This search goes through 13 crystals of four elements to find a maximum zone-centre phonon frequency without LO shift of 640.71 cm⁻¹, within 20.00 cm⁻¹. We calculate the maximum zone-centre phonon frequency without LO shift with PBEsol in VASP for one crystal at a time. We know the volume per atom of each candidate from earlier calculations, and the table shows these values.

```
candidate   structure  volume per atom (Å³)
Sc2TiSnO7          Cm                  13.7
YAgSO            P3m1                  21.8
AlIn2SbN4         I-4                  14.8
La2ZrPbO6         R-3                  16.1
Al4SeCN2        I-42m                  13.2
Ga5SbAs2P2      I-4m2                  22.7
LiCuBrCl         P3m1                  20.9
GaIn3SbP3          Pm                  26.2
CaSn2PbO6        Pmm2                  13.5
SiSn2PbO8        Cmmm                  11.4
Tl2AgBiCl6      Fm-3m                  29.2
ZrTi2SiO8        Cmmm                  10.3
Ba2NaClO6       Fm-3m                  13.0
```

Earlier results for crystals of four elements show that those with a larger volume per atom mostly have a lower maximum zone-centre phonon frequency without LO shift, and this guides the choice of the next candidate.

We begin with LiCuBrCl and obtain 373.54 cm⁻¹.

The value falls short, so the search moves to a smaller volume per atom. Al4SeCN2, at 13.2 Å³, returns 801.09 cm⁻¹.

A linear estimate gives a volume per atom of about 16.1 Å³. La2ZrPbO6 comes nearest among the remaining candidates, with 16.1 Å³, and its result is 637.90 cm⁻¹.

So the search ends here, with the crystal it looks for.